The lattice parameter a of HfO2 (Pca2_1) should come to 5.205 Å (tolerance 0.003 Å). The pressure is varied, and each setting is calculated with PBEsol in VASP. Runs can be done only at 0, 2.5, 5, 7.5 and 10 GPa.

Starting at 5 GPa, the calculation gives 5.173 Å. So far the value is too low. Known from physics: pressure usually shortens the lattice parameters. Next run uses 2.5 GPa and gives 5.189 Å. Straight-line estimate: 0.0 GPa. The run at 0 GPa, nearest to it, yields 5.205 Å. This meets the target of 5.205 Å. Search ends.

In the order they were carried out, the runs were as follows.

```json
[
  {"pressure (GPa)": 5, "a (Å)": 5.173},
  {"pressure (GPa)": 2.5, "a (Å)": 5.189},
  {"pressure (GPa)": 0, "a (Å)": 5.205}
]
```